Search log for Mg2SeS (P4/mmm): which strain along [110] under uniaxial stress gives a minimum direct gap of 3.617 eV, with a tolerance of 0.005 eV? Each point is a G0W0@PBE calculation in VASP. Before these calculations, all crystal structures had been relaxed with PBEsol. Only -1.5, -0.75, 0, +0.75 and +1.5 % are available as settings for the runs.

Run 1, at +0.75 %, comes out at 3.543 eV. That is too low, and one run does not show which way to move, so a second run goes at 0 %. It gives 3.596 eV. The value moved toward the target without reaching it. A run further along, at -0.75 %, returns 3.607 eV. The target should fall at about -1.43 %, going by a straight line through the last two runs. -1.5 % is the nearest available choice and gives 3.619 eV. Close enough to 3.617 eV. Done after four runs.